At which strain along [001] under uniaxial stress does the density of ZrHf3S8 (C2/m) come to 5.613 g/cm³, within 0.004 g/cm³? This question is answered here with PBE+D3(BJ) calculations in GPAW. Only the settings -0.8, 0, +0.8 and +1.6 % were available for the runs.

The first run, at 0 %, gives 5.643 g/cm³. It is known that stretching a crystal usually lowers its density. As the current value was too high, this pointed towards +1.6 %, and that run returned 5.585 g/cm³. From a linear estimate based on the last two runs, the target should be reached at about +0.83 %. Running at the nearest available setting, +0.8 %, gives 5.614 g/cm³. This meets the target of 5.613 g/cm³ within the tolerance, which brought the search to an end.